## Picking from crystals of three elements by volume per atom

I look for a volume per atom of 13.1 Å³, within 0.4 Å³, among 11 crystals of three elements. The calculations are done with SevenNet-l3i5 in SevenNet 0.13.0, one crystal at a time.

I already know the mean atomic mass of all candidates. Here it is:

| candidate | mean atomic mass (u) |
|---|---|
| B2AsP (R3m) | 31.88 |
| Pt4Si5Ge3 (P-43m) | 94.89 |
| BaMnSb2 (I4/mmm) | 108.95 |
| GaInN2 (Cm) | 53.14 |
| Ti2GeO4 (spinel) | 33.19 |
| NbWO5 (I4mm) | 50.96 |
| LiNbO3 (R-3c) | 29.57 |
| MnNiP2 (P-3m1) | 43.89 |
| NbCu3S4 (P-43m) | 51.47 |
| LaGaO3 (Imma) | 51.33 |
| Sr3Ti2O7 (I4/mmm) | 39.22 |

Among crystals of three elements, a higher mean atomic mass has mostly gone with a larger volume per atom in earlier results, so I let that steer the search.

My first choice is LiNbO3, with a result of 11.1 Å³.

The value falls short, so I look for a higher mean atomic mass and pick Sr3Ti2O7, at 39.22 u. Its result is 13.3 Å³.

The result lies within the tolerance of the target, which makes this the crystal I wanted.